Search among 15 crystals that contain carbon for a minimum direct gap of 0.691 eV, tolerance 0.080 eV. Method: TPSS in VASP 6.6.1, one candidate per run. Structures were not relaxed in these runs. They had been relaxed earlier with PBE. The table lists the known mean atomic mass of each candidate.

```
candidate	structure	mean atomic mass (u)
HfSiC2	P6_3mc	58
SiC	P3m1	20
SiC	R3m	20
TiSi3C4	P3m1	23
SnC	wurtzite	65
HfSiC2	R3m	58
HfTiC2	R3m	63
TiSiC2	R3m	25
BPC2	P222_1	16
TiSiC2	Cm	25
HfSi4C5	R3m	35
GeSnC14	P-4m2	22
Hf2Si3C5	P3m1	50
Si7SnC8	R3m	26
BC2N	P222_1	12
```

Earlier results for crystals that contain carbon show that a higher mean atomic mass mostly goes with a smaller minimum direct gap. This guides the choice.

We start with SiC (R3m). Result: 2.905 eV.

Too high, so we look for a higher mean atomic mass. SnC has 65 u. It gives 0.717 eV.

This is the crystal that was looked for. The search ends after two runs.